Goal: a density of 5.35 g/cm³ for ZrAlCN (P4/mmm), within 0.01 g/cm³, by choice of biaxial strain in the (001) plane. The runs are done with PBE in the unnamed plane-wave code. Only the settings -1.5, -0.75, 0, +0.75 and +1.5 % are available for runs.

At 0 %, the first calculation yields 5.30 g/cm³. So far the result is too low. We know that stretching a crystal usually lowers its density. This points to -0.75 % as the next setting, which gives 5.34 g/cm³. This meets the target of 5.35 g/cm³ within the tolerance, and the search stops.